## Finding the pressure that gives AlRuSb2O6 (C2/m) a set lattice parameter b

The lattice parameter b of AlRuSb2O6 (C2/m) depends on the pressure. We look for the setting that gives 5.38 Å, within 0.01 Å. Each run uses PET-OMat-S in UPET. We can run the calculation only at 0, 3, 6 and 12 GPa.

We start at 0 GPa. The result is 5.41 Å. Here pressure usually shortens the lattice parameters. Our result is too high, so 6 GPa is the sensible next step. It yields 5.35 Å. We draw a straight line through the last two results. It hits the target near 3.0 GPa. We run at 3 GPa, the closest setting, and get 5.37 Å. The result is within the tolerance, so no further run is needed.